Finding the strain along [100] under uniaxial stress at which HfS3 (P2_1/m) reaches a target density

Target: a density of 5.697 g/cm³ (tolerance 0.010 g/cm³) for HfS3 (P2_1/m), to be reached by adjusting the strain along [100] under uniaxial stress. Method r2SCAN+D3(BJ), code VASP 6.6.1. Only the settings -3, -1.5, 0, +1.5 and +3 % are available for runs.

At 0 %, the result is 5.636 g/cm³. The search moves to -3 %, because the value is too low and stretching a crystal usually lowers its density. At -3 % the result is 5.759 g/cm³. From the last two runs, a linear estimate gives roughly -1.5 %. The closest setting that can be used is -1.5 %. It yields 5.696 g/cm³. This matches the target within tolerance. Three runs in total.